## Pressure as a means of setting the mean nearest-neighbour distance of LaLuRu6Si4 (P6/mmm)

Using VASP 6.6.1 and PBEsol, a series of runs was performed on LaLuRu6Si4 (P6/mmm) to locate the pressure at which its mean nearest-neighbour distance equals 2.528 Å within 0.001 Å. Calculations are available only at 0, 1.5, 3 and 4.5 GPa.

Starting at 0 GPa, the calculation returns 2.534 Å. So far the value is too high. It is known that pressure usually brings the atoms closer together. The search therefore continues with 3 GPa, and the result is 2.522 Å. Fitting a straight line to the two most recent points suggests about 1.5 GPa. The closest setting that can be used is 1.5 GPa, where the result is 2.528 Å. This meets the target: at 1.5 GPa the value is 2.528 Å.